At which thickness of a hydrogen-capped film with (10-10) faces does the minimum direct gap of GeC (wurtzite) reach 2.94 eV, within 0.01 eV? This is determined by calculations with revPBE+D3(BJ) in CP2K 2026.2. Geometries: relaxed earlier with PBE. Calculations can be carried out at 8.4, 11.3, 14.1 and 16.9 Å and at no other settings.

The first run is made at 16.9 Å. Result: 2.73 eV.

The first run was made at an end of the available range and gave a value that was too low, so only settings on one side remain. 14.1 Å was run next and gave 2.76 eV.

Since the last step fell short, the setting is moved on to 11.3 Å, which gives 2.83 eV.

Right direction, too short a step. A run further on, at 8.4 Å, gives 2.94 eV.

This falls within the tolerance, so no further settings were tried.